Among 12 crystals that contain tin, the one with a Fermi velocity of 11.86 ×10⁵ m/s, within 0.20 ×10⁵ m/s, is sought. The Fermi velocity is calculated with r2SCAN in VASP 6.6.1 for one candidate at a time. Earlier calculations provide the mean nearest-neighbour distance for each candidate. These values are collected below.

```
candidate          mean nearest-neighbour distance (Å)
MnAg2Sn (Heusler)                               2.8847
SnBi (CsCl type)                                3.3575
NaSn (P4/mmm)                                   3.1823
AgSn2 (P6/mmm)                                  3.0282
ZrCo2Sn (Heusler)                               2.7117
InSn (P3m1)                                     3.2991
SnSb (CsCl type)                                3.2712
SnS (WC type)                                   2.9174
LiAg2Sn (Heusler)                               2.8658
CdSnTeS (P4/mmm)                                2.8788
Cd2AgSn (F-43m)                                 3.0700
InAg2Sn (Cmmm)                                  3.0886
```

Earlier results for crystals that contain tin show that those with a larger mean nearest-neighbour distance mostly have a higher Fermi velocity. This is used to guide the choice of candidates.

The calculation of MnAg2Sn is carried out first and gives 8.84 ×10⁵ m/s. A larger mean nearest-neighbour distance is sought in the next candidate because the last result lies below the target. This leads to InAg2Sn, with 3.0886 Å, which gives 11.97 ×10⁵ m/s. The target is met by InAg2Sn, with a value of 11.97 ×10⁵ m/s. The search required two runs.